### Searching crystals that contain sulfur for a target minimum direct gap

We search 10 crystals that contain sulfur for a minimum direct gap of 1.08 eV, allowing 0.06 eV. One candidate at a time is calculated with r2SCAN in VASP. Before the search, the formation energy of each candidate is known from previous calculations, as listed below.

| candidate | formation energy (eV/atom) |
|---|---|
| MgPb2S3 (Immm) | −0.94 |
| Cd5Se2S3 (Cm) | −0.77 |
| ScAg2AsS4 (P2/m) | −0.74 |
| Mg2Zn3Se4S (R3m) | −1.12 |
| Zn5SeS4 (Cm) | −0.95 |
| MgCdSeS (Pmm2) | −1.16 |
| Mg2Zn2SeS3 (R3m) | −1.27 |
| Rb2LiVS4 (Fddd) | −1.40 |
| GaCuS2 (P6_3/mmc) | −0.48 |
| Zn3Cd2Se4S (R3m) | −0.80 |

Among crystals that contain sulfur, a higher formation energy mostly goes with a smaller minimum direct gap, as earlier results show. The search uses this to pick candidates.

The first candidate is Mg2Zn3Se4S, with a minimum direct gap of 2.27 eV. This is too high, so the next candidate has a higher formation energy: GaCuS2, at −0.48 eV/atom. It gives 0.90 eV. This is too low, so the next candidate has a lower formation energy: ScAg2AsS4, at −0.74 eV/atom. It gives 0.91 eV. The value falls short of the target. A crystal with a lower formation energy is next, Cd5Se2S3 with −0.77 eV/atom, and it gives 1.25 eV. The search ends without a match. From the results so far and the rule that guided the search, the wanted crystal should have a formation energy between −0.77 eV/atom and −0.74 eV/atom. None of the untried candidates falls in that range. The closest result is that of Cd5Se2S3, with 1.25 eV.